Locating the biaxial strain in the (0001) plane that yields a desired density for InAlN2 (R3m)

We determine the biaxial strain in the (0001) plane at which InAlN2 (R3m) attains a density of 5.407 g/cm³ to within 0.010 g/cm³, using PBEsol in VASP 6.6.1. Calculations are available only at -1.6, -0.8, 0, +0.8 and +1.6 %.

The first run, at 0 %, gives 5.468 g/cm³. The value obtained so far is too high. It is known that stretching a crystal usually lowers its density, so the search moves to +0.8 % and obtains 5.404 g/cm³. The search is complete after two runs, since this value matches the target within the tolerance. Exactly 5.407 g/cm³ would follow at approximately +0.762 %, by interpolation between runs.